The aim here is to find the pressure at which CaY2CrO6 (R-3) has a lattice parameter c of 13.103 Å, give or take 0.030 Å. Each run uses PBEsol in SIESTA 5.4.2. The available settings are limited to 0, 4, 8 and 12 GPa.

The search opens with a run at 0 GPa. The result is 13.300 Å. 8 GPa comes next, because the value is too high and pressure usually shortens the lattice parameters. This run gives 12.895 Å. Using a straight line through the two latest runs, the estimate is about 3.9 GPa. The nearest setting available is 4 GPa. Result: 13.084 Å. That falls within tolerance, which finishes the search in three runs.

Here are all the runs from above, in the order they were carried out.

| pressure (GPa) | c (Å) |
|---|---|
| 0 | 13.300 |
| 8 | 12.895 |
| 4 | 13.084 |